Aim of this series: pick out, from 12 films that contain aluminium, a crystal with a work function of 4.83 eV within 0.04 eV, calculating one candidate at a time with PBE in VASP. The mean nearest-neighbour distance of each candidate was already known from earlier calculations:

```
candidate,crystal structure,film,mean nearest-neighbour distance (Å)
Al4NiCu(100),–,"13 Å, Ni at the surface",2.55
Al3Ge2(0001),–,"12 Å, Ge at the surface",2.84
Al3Ag(111),Cu3Au type,9.4 Å,2.86
CaAl2Si2(11-20),P-3m1,6.2 Å,2.59
Al2CoNi(001),Cmcm,6.1 Å,2.45
Ti5Al9Ag6(100),–,"10 Å, Ag at the surface",2.73
La3ZnAl2Ga3(100),–,"13 Å, Zn at the surface",2.85
AlGaCd(001),–,"9 Å, Cd at the surface",2.86
AlB2SbP2(11-20),P3m1,5.4 Å,2.03
Mg2Al3In(11-20),–,"9 Å, In at the surface",2.87
Al2NiCu2Ag(110),P4mm,4.3 Å,2.50
ZnAl3FeNi3(110),P4mm,8.3 Å,2.46
```

Guide for the choice: in earlier results for films that contain aluminium, those with a larger mean nearest-neighbour distance mostly had a smaller work function.

1. Run 1 was on Al3Ag(111). The work function came to 4.08 eV.
2. Too low, so a crystal with a smaller mean nearest-neighbour distance was taken next: ZnAl3FeNi3(110) (mean nearest-neighbour distance 2.46 Å). It gave 4.72 eV.
3. A straight line through the last two results put the target at a mean nearest-neighbour distance of about 2.39 Å. Of those left, Al2CoNi(001) came nearest (2.45 Å) and gave 4.80 eV.

Its result lay within the tolerance, so this was the crystal looked for. The search ended after three runs.